Selecting from crystals that contain calcium by bulk modulus

The aim is to find which of 10 crystals that contain calcium has a bulk modulus of 46.68 GPa, to within 5.00 GPa. The bulk modulus is calculated for one candidate at a time with r2SCAN in the unnamed code. For reference, the table below lists the formation energy of every candidate from previous calculations.

| candidate | formation energy (eV/atom) |
|---|---|
| Ca3VO4 (Pm-3m) | −2.901 |
| CaMgGe (half-Heusler) | −0.584 |
| Ba3CaTi4O12 (Im-3m) | −3.390 |
| Ca2LiReO6 (Fm-3m) | −2.474 |
| CaPd (CsCl type) | −0.660 |
| Ca3GeS (Imma) | −1.274 |
| Ca3GeAs (Pm-3m) | −0.627 |
| SrCaTe2 (P4/mmm) | −1.964 |
| BaCaHf2O6 (P4/mmm) | −3.561 |
| SrCaSn2O6 (P4/mmm) | −2.388 |

Candidates are picked using a trend seen in earlier results for crystals that contain calcium, where a higher formation energy mostly goes with a lower bulk modulus.

The search starts with Ba3CaTi4O12, which gives 183.61 GPa. This is too high, so a crystal with a higher formation energy is tried next: CaPd, whose formation energy is −0.660 eV/atom. It gives 61.03 GPa. As the result is too high, the search moves to a higher formation energy, choosing CaMgGe (−0.584 eV/atom). This gives 45.03 GPa. This is the crystal that matches 46.68 GPa, so the search finishes here.